Among 10 crystals of space group Fmmm, one with a formation energy of -0.5030 eV/atom ± 0.0200 eV/atom is sought. Each candidate is calculated in turn, using PBE in Quantum ESPRESSO 7.5.

The mean atomic mass of each candidate is already known:

| candidate | mean atomic mass (u) |
|---|---|
| Ti2W3 | 129.45 |
| TaMo4 | 112.95 |
| NbW6 | 170.85 |
| VMo4 | 86.95 |
| ZrMoSi | 71.75 |
| NbMo4 | 95.34 |
| VW2Si6 | 65.24 |
| Ta2W3 | 182.68 |
| NbMo2 | 94.94 |
| HfNbC2 | 73.85 |

Guide for the choice: in earlier results on crystals of space group Fmmm, those with a higher mean atomic mass mostly had a higher formation energy. Starting with Ti2W3, the calculation gives 0.0097 eV/atom. Too high. Next is ZrMoSi, with the lower mean atomic mass of 71.75 u, giving -0.5157 eV/atom. This is the crystal that was sought. The search ends.